**Pressure as a control parameter for the mean nearest-neighbour distance of SiTeO4 (Cmmm)**

Calculations with PBE in VASP 6.6.1 are used to locate the pressure at which SiTeO4 (Cmmm) has a mean nearest-neighbour distance of 1.8301 Å, within 0.0030 Å. Calculations are available only at 0, 5, 10, 15 and 20 GPa.

At 0 GPa, the starting point, the value is 1.8806 Å.

It is known that pressure usually brings the atoms closer together. Given a result that is too high, the search continued with 5 GPa, which gave 1.8660 Å.

A straight line through the last two runs reaches the target at about 17.3 GPa. The nearest available setting is 15 GPa, which gives 1.8410 Å.

A straight line through the previous two results crosses the target at about 19.4 GPa. Taking the nearest available setting, 20 GPa, yields 1.8300 Å.

With this result inside the tolerance, the search is complete.